**Crystals of space group P3m1: locating a crystal by its c-axis lattice thermal conductivity at 300 K**

Target: c-axis lattice thermal conductivity at 300 K equal to 32.6 W/(m K) within 1.0 W/(m K), among 11 crystals of space group P3m1. Method PET-OMat-S, code UPET 0.3.1, one candidate per run. Earlier calculations give the following transverse speeds of sound for the candidates:

```
candidate	transverse speed of sound (km/s)
GaInP2	2.94
Mg2ZnCdS4	2.55
Al3AsP2	4.00
Mg2ZnCdSe4	2.03
MgCdHgSe3	1.65
MgZn2SeS2	2.59
Mg2ZnCdTe4	1.75
Mg2ZnCdO4	2.91
SiGe2Pb3	1.88
AlGa2SbAs2	2.67
ZnCdSeS	2.07
```

Among crystals of space group P3m1, a higher transverse speed of sound has mostly gone with a higher c-axis lattice thermal conductivity at 300 K in earlier results, so the search uses that.

1. MgZn2SeS2 first: 9.4 W/(m K).
2. Since the value is too low, a higher transverse speed of sound is needed. Al3AsP2, with 4.00 km/s, gives 33.2 W/(m K).

That is close enough to 32.6 W/(m K) to be within the tolerance, so this crystal is the one sought.